**A crystal with a set ionisation energy among films that contain nitrogen**

Which of 11 films that contain nitrogen has an ionisation energy of 6.792 eV, within 0.200 eV? The ionisation energy is calculated with HSE06@PBE in GPAW, one candidate at a time. The geometries used here were relaxed with PBEsol in an earlier step. The band gap of every candidate is known from earlier calculations:

| candidate | crystal structure | film | band gap (eV) |
|---|---|---|---|
| GaAl3N4(11-20) | P3m1 | 4.7 Å | 3.04 |
| Al3Ga5In2N10(11-20) | – | 8 Å, In at the surface | 2.52 |
| BaSrNF(11-20) | R3m | 7.7 Å | 1.50 |
| MgSiN2(010) | Pna2_1 | 12.9 Å | 4.31 |
| Si2GeN4(100) | P2_1/m | 13.5 Å | 2.68 |
| Si2CN4(100) | Aea2 | 8.3 Å | 5.04 |
| Al3Ga2P4N(010) | Cm | 7.4 Å | 2.26 |
| NaN3(100) | C2/m | 8.9 Å | 5.41 |
| Sn3N4(0001) | P6_3/m | 6.9 Å | 0.80 |
| Ca2HN(11-20) | P-3m1 | 10.4 Å | 1.73 |
| NbNO(100) | I4_1md | 3.9 Å | 3.29 |

For films that contain nitrogen, earlier results show band gap and ionisation energy mostly rising together. A larger band gap therefore points to a higher ionisation energy.

The first candidate is GaAl3N4(11-20), with an ionisation energy of 6.276 eV. Below the target. Next is MgSiN2(010), whose band gap is larger at 4.31 eV, giving 6.423 eV. Too low, so the search moves to a larger band gap and takes Si2CN4(100) (5.04 eV), which yields 7.392 eV. After three runs, the search stops without a result. The results and the search rule place the wanted band gap between 4.31 eV and 5.04 eV. None of the untried candidates lies in this interval. The nearest value came from MgSiN2(010): 6.423 eV.